Calculations with PBEsol+DMFT in w2dynamics 1.1.5 on the bands of Quantum ESPRESSO 7.5, made one candidate at a time, are used to find which of 14 crystals that contain boron reaches a maximum instantaneous d-shell moment of 1.926 μB, within 0.040 μB. Before any of these values were calculated, the structures were relaxed using r2SCAN. The calculations assume a paramagnet at 600 K.

The maximum lasting d-shell moment of every candidate is known from earlier calculations and is listed here.

```
candidate,max. lasting moment of a d shell (μB)
MnB2 (R-3m),0.424
TaV3B4 (Imm2),0.074
NbMoB4 (P6/mmm),0.142
NiB (Cmcm),0.028
TaVB4 (Pmma),0.274
Pd2B (I4/mcm),0.015
Co2B (I4/mcm),0.456
CrB2 (P6/mmm),1.075
VWB4 (Pmmm),0.272
Ta3NbB4 (Pm-3m),0.065
TaNb3B4 (Pm-3m),0.000
Cr2B (I4/mcm),0.208
Ni2B (I4/mcm),0.069
CuBC4N4 (P-43m),0.000
```

Looking at earlier results for crystals that contain boron, a larger maximum lasting d-shell moment generally comes with a larger maximum instantaneous d-shell moment. This trend, limited to crystals that contain boron, shapes the search.

1. Beginning with TaV3B4, we obtain a maximum instantaneous d-shell moment of 1.775 μB.
2. Too low, so we turn to a larger maximum lasting d-shell moment, choosing Cr2B (0.208 μB), which gives 1.910 μB.

This is the crystal being sought, so the search ends here.